The strain along [110] under uniaxial stress is varied until the transverse strain of ZrCu (CsCl type), calculated with PBE in GPAW 26.7.0, lies within 0.06 % of -0.58 %. The choice is limited to -1.6, -0.8, +0.8 and +1.6 %, since runs are possible only there.

At +0.8 %, the first run gives -0.30 %.

+1.6 % comes next and gives -0.62 %. It was chosen because the value so far is too high and a crystal that is stretched in one direction usually shrinks across it.

The result is within the tolerance, and no further run is needed.

Interpolation between the runs puts exactly -0.58 % at about +1.500 %.